The aim is to find the share of N replaced by P that brings the density of BN (wurtzite) to 3.37 g/cm³, within 0.03 g/cm³. We answer this with PBEsol in the unnamed plane-wave code. The available settings are limited to 0, 16.7, 50, 83.3 and 100 %.

We start at 83.3 % and obtain 3.09 g/cm³. The result lies below the target, so we probe 100 % to see which way the value moves. This run gives 3.01 g/cm³. From a straight line through the two most recent runs, the target lies at roughly 25 %. At 16.7 %, the closest available setting, we find 3.39 g/cm³. This value is within the tolerance, which ends the search.